We seek the share of Ir replaced by Cu at which the mean nearest-neighbour distance of Ir (fcc) reaches 2.710 Å within 0.010 Å, using calculations with PBEsol in Quantum ESPRESSO 7.5. Runs exist for 0, 25, 50, 75 and 100 % and for no other setting.

Starting at 100 %, the result is 2.516 Å.

With the first run at an end of the range and its value too low, the remaining candidates all lie on one side. 75 % comes next and yields 2.573 Å.

A straight line through the last two runs reaches the target at about 15 %. The nearest available setting, 25 %, gives 2.677 Å.

A linear estimate from the last two runs puts the target at about 9 %. The nearest setting available is 0 %, which gives 2.709 Å.

This lies within tolerance, so the search stops after four runs.

The runs described above are summarized in the following table, in order of execution.

\begin{tabular}{lr}
\hline
share replaced (\%) & mean nearest-neighbour distance (Å) \\
\hline
100 & 2.516 \\
75 & 2.573 \\
25 & 2.677 \\
0 & 2.709 \\
\hline
\end{tabular}